# Pressure as a means to set the lattice parameter c of Na2Li2TeSe3 (P3m1)

At which pressure does the lattice parameter c of Na2Li2TeSe3 (P3m1) reach 10.740 Å, within 0.009 Å? We answer this with PBE calculations in VASP 6.6.1. Calculations are available only at 0, 0.5, 1 and 1.5 GPa.

We begin at 0.5 GPa and obtain 10.794 Å. With the value too high, the next step follows from physics: pressure usually shortens the lattice parameters. Hence 1.5 GPa, giving 10.689 Å. A linear estimate from the last two runs points to about 1.01 GPa. We run the nearest setting, 1 GPa, and obtain 10.736 Å. With this result within tolerance, the search for 10.740 Å ends.